### Biaxial strain in the (001) plane as a route to a target strain normal to the plane in Hg8Te7Se (Pmm2)

Calculations with PBEsol in VASP serve to find the biaxial strain in the (001) plane that brings the strain normal to the plane of Hg8Te7Se (Pmm2) to −3.67 %, to within 0.30 %. Calculations are available only at -2.4, -1.2, +1.2 and +2.4 %, so the answer must be chosen from these settings.

In the first run, at −2.4 %, the value obtained is 3.38 %. Because a crystal that is stretched in a plane usually gets thinner across it, a value that is too high calls for a move to +1.2 %. That setting gives −1.78 %. A straight line through the last two runs reaches the target near +2.5 %. The nearest available setting, +2.4 %, gives −3.51 %. The result is within the tolerance, which ends the search after three runs.